Here we search 14 crystals of space group Pmm2 for an effective hole mass of 0.271 mₑ, allowing 0.040 mₑ. The calculations use r2SCAN in VASP 6.6.1 and treat one candidate at a time. For reference, we list the band gap of each candidate. These values come from earlier calculations.

\begin{tabular}{lr}
\hline
candidate & band gap (eV) \\
\hline
AlGa3P3N & 1.0 \\
GaInAsP & 0.7 \\
MgCdHg2S4 & 1.0 \\
AlGaIn2Sb4 & 0.4 \\
KLaTi2O6 & 2.2 \\
Pb4Te2SeS & 0.7 \\
MgMnTeSe & 2.2 \\
NbAlPb2O6 & 1.9 \\
MgCdTeSe & 1.7 \\
MgCdHg2Te4 & 0.6 \\
AlIn5As6 & 0.4 \\
MgCdHg2Se4 & 0.6 \\
Rb2Li2SeS & 3.1 \\
HfPbBi2O6 & 1.2 \\
\hline
\end{tabular}

Among crystals of space group Pmm2, a larger band gap has mostly gone together with a larger effective hole mass in earlier results. This helps us decide which candidate to try next. We start the search with GaInAsP and obtain 0.131 mₑ. That lies below the target, so we look for a larger band gap. The choice is AlGa3P3N, whose band gap is 1.0 eV, and the result is 0.265 mₑ. With this, the target of 0.271 mₑ is met, and the search among the crystals ends.